Screening of crystals of four elements for a target effective electron mass

We searched 14 crystals of four elements for a crystal whose effective electron mass equals 0.17 mₑ to within 0.03 mₑ, calculating one candidate at a time with LAK in VASP. Before the properties were calculated, each structure had been relaxed at the r2SCAN level. For each candidate, the band gap was already available from earlier calculations and is listed here.

| candidate | structure | band gap (eV) |
|---|---|---|
| SiGeSnS6 | Cc | 2.46 |
| HfTiAl4O10 | Amm2 | 3.76 |
| HfSi2SnO8 | P2 | 4.54 |
| Mg2SiGeSe6 | R3 | 0.86 |
| LaNbSn2O6 | R-3 | 2.47 |
| SrAgHS | P4/nmm | 2.13 |
| CsRbBr2O6 | R3m | 4.49 |
| LaYGa2O6 | R32 | 4.99 |
| ZrHf2GeO8 | Cmmm | 3.21 |
| PbSb2S3O3 | Cm | 2.54 |
| Cd4Te2SeS | Pm | 0.75 |
| Al3In2Sb2As3 | R3m | 0.30 |
| ScAlIn2N4 | I-4 | 2.35 |
| AlGaIn2O6 | Cm | 2.30 |

Among crystals of four elements, earlier results showed that the effective electron mass was mostly larger where the band gap was larger, and candidates were chosen accordingly. The first candidate was LaNbSn2O6, for which the effective electron mass came out as 0.96 mₑ. The value was above the target. A crystal with a smaller band gap, Mg2SiGeSe6 at 0.86 eV, was calculated next and yielded 0.39 mₑ. Since the value exceeded the target, the next candidate had a smaller band gap. This was Cd4Te2SeS (0.75 eV), which gave 0.13 mₑ. No further candidate was calculated. Taken together, the results and the search rule indicated band gap between 0.75 eV and 0.86 eV for the wanted crystal, yet no untried candidate had a value there. Of all the results, that of Cd4Te2SeS came closest, with 0.13 mₑ.